Screening films that contain caesium by ionisation energy

To find which of 14 films that contain caesium reaches an ionisation energy of 3.269 eV (within 0.100 eV), I calculated candidates one after the other using PBEsol in GPAW. The table below collects the band gap of the candidates from earlier calculations.

```
candidate          crystal structure    film  band gap (eV)
Cs5RbCl6(10-10)                P-3m1   4.2 Å            3.7
Cs2RbI3(110)                  I4/mmm   3.8 Å            3.9
CsCNO(001)                      Pnma  11.2 Å            4.5
CsI(110)                   CsCl type   9.6 Å            3.4
CsI3(001)                       Pnma  10.1 Å            1.9
CsCuO(100)                      Cmcm  11.8 Å            0.8
CsKSe(110)              half-Heusler  11.3 Å            1.7
CsBiF6(11-20)                    R-3  12.0 Å            3.2
CsRbCl2(110)                  P4/mmm  10.1 Å            4.6
Cs2PtH6(110)                   Fm-3m   9.4 Å            3.7
CsSO2F(010)                     Pnma  12.6 Å            4.2
Cs2ScCoBr6(10-10)              P-3m1   6.6 Å            0.9
CsInO2(11-20)               P6_3/mmc   3.4 Å            2.4
CsBSe3(001)                   P2_1/c  11.8 Å            1.5
```

To choose, I relied on what earlier results show for films that contain caesium: where the band gap is larger, the ionisation energy is mostly higher too. The first candidate was Cs2RbI3(110), and its ionisation energy came out as 5.412 eV. With the result too high, CsInO2(11-20) came next because of its smaller band gap (2.4 eV). It gave 4.386 eV. Drawing a straight line through the last two points suggests a band gap of roughly 0.8 eV. The closest remaining candidate is CsCuO(100), at 0.8 eV, which gave 2.290 eV. A straight line through the last two results puts the target at a band gap of about 1.5 eV. Of the candidates left, CsBSe3(001) comes nearest (1.5 eV), and it gave 4.632 eV. A linear estimate from the last two results gives a band gap of about 1.1 eV. The nearest candidate still left was Cs2ScCoBr6(10-10) (0.9 eV), which gave 3.227 eV. That matches the target of 3.269 eV, so the search among the crystals ended here after five runs.